**A search of crystals of 5 elements for a given band gap**

The question to be answered is which of 13 crystals of 5 elements has a band gap of 1.043 eV, within 0.100 eV. The band gap is calculated for one candidate at a time with LDA in CP2K. Prior to these calculations, each crystal structure was relaxed with r2SCAN. The mean atomic mass of each candidate is already known and is listed below.

| candidate | structure | mean atomic mass (u) |
|---|---|---|
| Si4Ge3Sn3PbC5 | Pm | 60 |
| YSc8Ga2BiN12 | C2/m | 40 |
| KMnCO3F | P-6m2 | 25 |
| CsRbAl2As2O7 | Imm2 | 41 |
| Na2CaYCuS4 | P-42m | 41 |
| AlGaInSb2As | C222 | 88 |
| Cd2Cu4Si2Te3Se5 | Cm | 82 |
| Sc3Al3GaBN8 | Pm | 26 |
| KLaZrSnO6 | I-4 | 48 |
| K4Na4ICl3O2 | Amm2 | 37 |
| Cs4GeSnI11Cl | Cm | 120 |
| Al2GaIn5Sb2P6 | Pm | 70 |
| Mg3ScAl3In2O12 | Cm | 30 |

Earlier results for crystals of 5 elements show a tendency for a higher mean atomic mass to go with a smaller band gap, and this tendency guides the search.

Cd2Cu4Si2Te3Se5 is calculated first. The result is 0.000 eV.

A value below the target calls for a crystal with a lower mean atomic mass. The choice falls on Si4Ge3Sn3PbC5 (60 u), which yields 0.000 eV.

The value lies below the target. A candidate with a lower mean atomic mass is therefore needed, and YSc8Ga2BiN12, with 40 u, is calculated, giving 0.000 eV.

This is too low, so a crystal with a lower mean atomic mass is taken next: KMnCO3F, whose mean atomic mass is 25 u. It gives 1.894 eV.

A straight-line estimate gives a mean atomic mass of approximately 32 u for the target. Of the candidates left, Mg3ScAl3In2O12 lies nearest, at 30 u, and a value of 2.945 eV is found.

The result for Mg3ScAl3In2O12 has moved away from the target, contrary to the rule of thumb, so the mean atomic mass is evidently not all that matters. The search is nevertheless continued. A value above the target calls for a crystal with a higher mean atomic mass. The choice falls on K4Na4ICl3O2 (37 u), which yields 1.048 eV.

This crystal is therefore the one sought, and the search is ended.